On the choice of strain along [11-20] under uniaxial stress for a specified volume per atom in HfTe2 (CdI2 type)

The target is a volume per atom of 30.83 Å³ for HfTe2 (CdI2 type), with a tolerance of 0.03 Å³. The strain along [11-20] under uniaxial stress is varied between runs, each calculated with r2SCAN+D3(BJ) in VASP 6.6.1. At settings other than -1.6, -0.8, 0, +0.8 and +1.6 %, no runs could be done.

The first run, at 0 %, gives 30.70 Å³. The current result is too low, and stretching a crystal usually gives it more volume. This fixes the side on which the next setting is chosen. At +1.6 % the calculation gives 30.98 Å³.

A straight line through the last two runs reaches the target at about +0.74 %. The nearest available setting is +0.8 %, which gives 30.84 Å³. This lies within the tolerance, and the search ends after three runs.